The task: find the pressure at which KTaSO2 (P4/mmm) has a change in volume per atom of -9.67 %, to within 0.40 %. We compute with PBE in ABINIT 10.8.3. The set of possible settings consists of 5, 10, 15 and 20 GPa and nothing in between.

At 15 GPa, the first calculation yields -8.74 %.

The result lies above the target. To find the direction, we run at 20 GPa, which yields -10.91 %. The target -9.67 % lies between the results for 15 GPa and 20 GPa, which are neighbouring settings, but neither result falls within the tolerance. The closest is 15 GPa, with -8.74 %. A straight line between the two results reaches the target at about 17.1 GPa.